**Search among crystals that contain oxygen for a target band gap**

Target: a band gap of 0.71 eV, within 0.10 eV. Candidates: 9 crystals that contain oxygen. Each is calculated in turn with r2SCAN+D3(BJ) in GPAW 26.7.0. Earlier calculations give the formation energy of each candidate:

| candidate | formation energy (eV/atom) |
|---|---|
| MgH2O2 (P-3m1) | -1.895 |
| TaNb2VO10 (Pm) | -2.784 |
| SrO (rock salt) | -3.033 |
| Hg2TeO4 (P2/c) | -0.688 |
| BaO (rock salt) | -2.769 |
| TiAs2O6F2 (P-3m1) | -1.986 |
| ZnO (P4_2/mnm) | -1.602 |
| MoO2 (I4_1/amd) | -1.875 |
| ZnSn5O6 (P4mm) | -1.343 |

For crystals that contain oxygen, earlier results indicate that the band gap is mostly smaller where the formation energy is higher. The search uses this to decide which candidate to try.

First candidate: SrO, with 3.84 eV.

That is too high. So the next candidate has a higher formation energy: ZnO, with -1.602 eV/atom. It gives 1.23 eV.

Linear estimate: a formation energy of about -1.317 eV/atom. Nearest remaining candidate: ZnSn5O6, with -1.343 eV/atom. Result: 0.61 eV.

This crystal meets the target. Done.